# Finding a wanted minimum direct gap among crystals of three elements

Which of 13 crystals of three elements reaches a minimum direct gap of 0.944 eV, within 0.100 eV? r2SCAN+D3(BJ) calculations in GPAW test one candidate at a time.

The table lists the formation energy of each candidate, as known from earlier calculations.

| candidate | structure | formation energy (eV/atom) |
|---|---|---|
| ScHO2 | P2_1/m | -2.83 |
| BiSbTe3 | C2/m | -0.19 |
| GeBiTe3 | R-3 | -0.19 |
| BiClO | P4/nmm | -1.47 |
| GaTlS2 | P3m1 | -0.52 |
| Al4Sb3As | P3m1 | -0.29 |
| HgSnSe2 | R3m | -0.22 |
| BiSI | Pnma | -0.67 |
| HfPt2S6 | P-31m | -0.89 |
| W4Se7S | Cm | -0.67 |
| Pt4SeS7 | P3m1 | -0.50 |
| Bi6Te7Se2 | C2/m | -0.29 |
| TiSn2S6 | C2/m | -0.88 |

Among crystals of three elements, those whose formation energy is higher have mostly shown a smaller minimum direct gap in earlier results. The search uses this as a guide. The search starts with BiClO, which gives 3.453 eV. This is too high. The next candidate should have a higher formation energy. BiSbTe3, at -0.19 eV/atom, gives 0.426 eV. The linear estimate from the last two results is a formation energy of about -0.41 eV/atom. The closest remaining candidate is Pt4SeS7, at -0.50 eV/atom: 0.928 eV. This crystal is the one the search was looking for.